**Which of the crystals that contain hafnium has the required mean nearest-neighbour distance**

We look among 9 crystals that contain hafnium for one with a mean nearest-neighbour distance of 1.984 Å, to within 0.020 Å. Each candidate is calculated separately with PBE in CP2K. The table below gives the known mean atomic mass of each candidate.

```
candidate         structure  mean atomic mass (u)
HfSO           half-Heusler                  75.5
HfTiO4                P-4m2                  48.4
Hf4CN3                 R-3m                  96.0
Zr3HfS8               P-42m                  59.1
Ba4ZrHfTi2O12        I4/mmm                  55.3
HfMoSi                 Pnma                 100.8
HfGe2SnO8              Cmmm                  47.5
HfTiSi4                F222                  56.4
ZrHfMo4N6              P3m1                  61.5
```

Among crystals that contain hafnium, a higher mean atomic mass has mostly gone with a larger mean nearest-neighbour distance in earlier results, and this guides which candidate to try next.

1. We start with HfMoSi. It gives 2.587 Å.
2. Since the value is too high, the next choice is Ba4ZrHfTi2O12, whose mean atomic mass of 55.3 u is lower. It yields 2.206 Å.
3. Too high. We move to a crystal with a lower mean atomic mass, namely HfGe2SnO8 (47.5 u), which gives 1.965 Å.

That result is within the tolerance, so this crystal is the one sought.